At which strain along [100] under uniaxial stress does the volume per atom of Nb2CN (P4/mmm) reach 11.35 Å³, within 0.01 Å³? Answered by PET-OMat-S calculations in UPET. Choice of setting is restricted to 0, +1.5, +3 and +4.5 %.

The first setting, 0 %, gives 11.25 Å³.

The value is too low. Since stretching a crystal usually gives it more volume, the next setting is +3 %, which gives 11.36 Å³. The target of 11.35 Å³ is met within tolerance, so the search stops here.